# A target mean nearest-neighbour distance among crystals that contain germanium

The search covers 12 crystals that contain germanium for a mean nearest-neighbour distance of 2.8449 Å, within 0.0300 Å. Each candidate is run separately with PBEsol in VASP. Known mean atomic mass of the candidates:

```
candidate	mean atomic mass (u)
Ge3C5 (P-43m)	34.74
ScGe (Cmcm)	58.79
SiGe5N8 (F-43m)	35.95
Fe6NiGe (P4/mmm)	58.30
Ge3PbSe4 (Pm-3m)	92.62
Mg2ZrGeO6 (Pmm2)	30.85
Co8Si3Ge (Pm)	52.36
GeSn3Se3S5 (P1)	68.83
HfSi2GeO8 (P2)	36.27
ScNbGe2O8 (I-4m2)	34.26
Cd2Ge2N3Cl3 (R3)	51.85
Li3Ge2 (P4/mbm)	33.22
```

Among crystals that contain germanium, those whose mean atomic mass is higher have mostly shown a larger mean nearest-neighbour distance in earlier results. The search uses this as a guide.

Fe6NiGe comes first. Its mean nearest-neighbour distance is 2.4462 Å. Since the result falls short of the target, the next candidate is chosen with a higher mean atomic mass. This is GeSn3Se3S5, with a mean atomic mass of 68.83 u, and its calculation yields 2.5263 Å. To go up, the next choice is Ge3PbSe4, whose mean atomic mass of 92.62 u is higher. It gives 2.8600 Å. This is the crystal that was wanted, and the search ends.